The question is which biaxial strain in the (110) plane brings the volume per atom of Cs2HfI6 (Fm-3m) to 44.4 Å³, within 0.1 Å³. It is answered with PBEsol in the unnamed plane-wave code. Values are available at 0, +1, +2 and +3 %. Other settings have no entries.

Run 1 is at 0 %. The result is 42.5 Å³. The current value is too low. The next setting is +1 %, because stretching a crystal usually gives it more volume. The result is 43.1 Å³. A straight line through the last two runs reaches the target at about +3.2 %. The nearest available setting is +3 %. It gives 44.5 Å³. This matches the target of 44.4 Å³ within the tolerance. The search stops after three runs.

Below is the full list of runs, in the order they were made.

```
strain (%)	volume per atom (Å³)
0	42.5
1	43.1
3	44.5
```